Which of 11 crystals of space group Fm-3m has an effective electron mass of 0.486 mₑ, within 0.010 mₑ? I calculated the effective electron mass with PBEsol in GPAW, one candidate at a time.

The table below lists the minimum direct gap of each candidate, taken from earlier calculations.

```
candidate,minimum direct gap (eV)
Ba2ZrPbO6,2.5
LaYAl2O6,3.1
K2SnCl6,2.3
Cs2NaSbCl6,3.2
Cs2SnBr6,1.3
SnAsO3,0.9
Cs2InAgF6,1.9
Cs2LiGaCl6,2.5
Sr6BiAsN2,0.3
Mg2HfTiO6,1.2
Ba2SrSeO6,2.7
```

For crystals of space group Fm-3m, earlier results indicate that a larger minimum direct gap mostly goes with a larger effective electron mass, and I chose the candidates with this in mind.

The first candidate is Cs2SnBr6, and its effective electron mass comes out as 0.344 mₑ.

Too low, so I looked for a larger minimum direct gap and took Ba2ZrPbO6 (2.5 eV). The result is 0.373 mₑ.

That is too low, so I turned next to a crystal with a larger minimum direct gap: Cs2NaSbCl6, whose minimum direct gap is 3.2 eV. It gives 0.548 mₑ.

The linear estimate from the last two results is a minimum direct gap of about 3.0 eV. Among the remaining crystals, LaYAl2O6 with 3.1 eV is nearest, and its result is 0.486 mₑ.

This is the crystal sought, with a value that matches 0.486 mₑ within the tolerance.